Which of 12 crystals that contain titanium has a formation energy of -0.6027 eV/atom within 0.0500 eV/atom? Candidates calculated in turn with PET-OMat-S using UPET 0.3.1. Mean nearest-neighbour distance for each candidate, from earlier calculations:

| candidate | mean nearest-neighbour distance (Å) |
|---|---|
| Ti8CN7 (Cmmm) | 2.1221 |
| TiGe (rock salt) | 2.5974 |
| TiSnSe2S2 (Cm) | 2.4983 |
| Ti2V2Si3Ge (Pm) | 2.4763 |
| TiAlNi2 (Heusler) | 2.5489 |
| Ti2Al5Ni (P2) | 2.7105 |
| Hf3Ti4NbSi8 (Pmm2) | 2.6261 |
| Ti4GeSn2C (Pm) | 2.4230 |
| TiNbCN (R3m) | 2.1679 |
| ZrTi2VSi4 (Cmmm) | 2.5888 |
| HfTiCN (Pm) | 2.1715 |
| Ti2GeC (P6_3/mmc) | 2.2823 |

The choice of candidates relies on earlier results for crystals that contain titanium, in which a larger mean nearest-neighbour distance has mostly come with a higher formation energy. First candidate: HfTiCN. Formation energy: -1.3727 eV/atom. This is too low, so the next candidate has a larger mean nearest-neighbour distance: TiSnSe2S2, with 2.4983 Å. It gives -0.7263 eV/atom. Linear estimate puts the mean nearest-neighbour distance at about 2.5608 Å, so TiAlNi2 (2.5489 Å) is next. It gives -0.6273 eV/atom. TiAlNi2 reaches -0.6273 eV/atom, which meets the target. Three runs in total.